To find which of 9 crystals of space group C2/m that contain nitrogen has a shear modulus of 202.0 GPa within 4.0 GPa, calculations with PET-OMAD-S in UPET were carried out candidate by candidate.

The candidates are listed below together with their volume per atom, as determined in earlier calculations.

| candidate | volume per atom (Å³) |
|---|---|
| HfMo3N4 | 10.3 |
| Hf6CN5 | 11.5 |
| Zr6CN5 | 11.9 |
| MgSnC2N4 | 13.2 |
| TiMo3N4 | 9.7 |
| Sc2Al2InN5 | 10.3 |
| Sc3BiN4 | 12.5 |
| Sc3Ga2N5 | 10.5 |
| WMo5N6 | 9.8 |

Among crystals of space group C2/m that contain nitrogen, a larger volume per atom has been found in earlier results to go mostly with a lower shear modulus, and the choice of candidates was guided accordingly.

The first candidate is Zr6CN5, whose shear modulus was calculated as 138.3 GPa. A crystal with a smaller volume per atom was needed after this low value, and HfMo3N4, at 10.3 Å³, was calculated, giving 184.7 GPa. According to a linear estimate, a volume per atom of about 9.7 Å³ is required. The nearest candidate left is TiMo3N4, at 9.7 Å³, which gave 200.4 GPa. The search was accordingly concluded, this crystal being the one that was looked for.